# The change in volume per atom of SnS2 (CdI2 type) as the pressure is varied

Using LDA in SIESTA 5.4.2, we searched for the pressure at which SnS2 (CdI2 type) has a change in volume per atom of -3.87 %, within 0.30 %. Only 1.5, 3, 4.5 and 6 GPa are available as settings for the runs.

The first run, at 3 GPa, gives -6.21 %.

Since the result is too low, we tried 1.5 GPa to see the trend. It gives -3.67 %.

The search stops here, since the result matches -3.87 % within the tolerance.